**Finding the shear strain between [110] and [001] that gives Fe2Co2Ni (I4mm) a target mean nearest-neighbour distance**

This section finds the shear strain between [110] and [001] that gives Fe2Co2Ni (I4mm) a mean nearest-neighbour distance of 2.3873 Å. The tolerance is 0.0020 Å. PBEsol calculations in VASP 6.6.1 are used. Runs are possible only at 0, +1.2, +2.4 and +3.6 %.

First run: 0 %, giving 2.3987 Å. The first run was at an end of the available range, and the result came out too high. This leaves settings on one side only. The next choice is +2.4 %, which gives 2.3739 Å. From a straight line through the last two points, the target lies at about +1.1 %. The run at +1.2 % gives 2.3863 Å. That is close enough to 2.3873 Å. No further runs are needed.